**Target density for ZrTiO4 (I-4m2): a search over biaxial strain in the (001) plane**

The question addressed is which biaxial strain in the (001) plane gives ZrTiO4 (I-4m2) a density of 4.34 g/cm³ to within 0.01 g/cm³. The answer comes from a series of PBEsol calculations in SIESTA. Runs are possible only at the following settings: -1, 0, +1 and +2 %.

At +1 %, the starting point, the result is 4.37 g/cm³.

The value obtained so far is too high. Because stretching a crystal usually lowers its density, the search moves to +2 %, which gives 4.34 g/cm³.

This result lies within the tolerance around the target of 4.34 g/cm³, so the search stops here after two runs.